At what biaxial strain in the (001) plane does the mean nearest-neighbour distance of TaCu3Se2S2 (Cmm2) reach 2.324 Å, within 0.001 Å? This is determined by calculations with LDA in GPAW 26.7.0. Calculations are possible at -1, 0, +1 and +2 % and at no other settings.

The search begins at 0 %, with a result of 2.321 Å. The value obtained is too low. Physically, stretching a crystal usually moves its atoms apart. The search accordingly proceeds to +1 %, with a result of 2.328 Å. Result: no setting found. The target (2.324 Å) lies between the values from 0 % and +1 %, two neighbouring settings, and both miss the tolerance. The closest value is 2.321 Å, from 0 %. A linear estimate between them gives about +0.4 %.